### A search among crystals of space group R-3m for a chosen formation energy

My question here is which of 8 crystals of space group R-3m reaches a formation energy of -0.25 eV/atom, with a tolerance of 0.06 eV/atom. I answered it by calculating candidates one after another with PBEsol in GPAW 26.7.0. The following table shows the mean atomic mass for each candidate, known in advance.

<table>
<tr><th>candidate</th><th>mean atomic mass (u)</th></tr>
<tr><td>Cu2PI</td><td>71.24</td></tr>
<tr><td>Cs4MgAs2Cl12</td><td>59.54</td></tr>
<tr><td>RbKSn2O3</td><td>58.57</td></tr>
<tr><td>Zr3Sn3N8</td><td>52.99</td></tr>
<tr><td>CsCoCl3</td><td>59.64</td></tr>
<tr><td>NbMo3</td><td>95.19</td></tr>
<tr><td>Mg2Mn3AlSe8</td><td>62.30</td></tr>
<tr><td>ScInN2</td><td>46.95</td></tr>
</table>

Earlier results for crystals of space group R-3m show that those with a higher mean atomic mass mostly have a higher formation energy. I use this to guide the choice of the next candidate.

1. The first candidate is CsCoCl3, with a formation energy of -1.21 eV/atom.
2. The result is below the target. Moving to a higher mean atomic mass, I took Cu2PI, at 71.24 u, which gives 0.06 eV/atom.
3. On a linear estimate, the target corresponds to a mean atomic mass of about 68.41 u. Among the candidates not yet tried, Mg2Mn3AlSe8 is closest with 62.30 u. Its result is -0.65 eV/atom.

In all, I made three runs in this search. On the evidence of those runs and of the rule by which candidates were chosen, the crystal I was seeking should have a mean atomic mass between 62.30 u and 71.24 u, but no candidate left untried lies in that interval. The closest value among my results was 0.06 eV/atom, obtained for Cu2PI.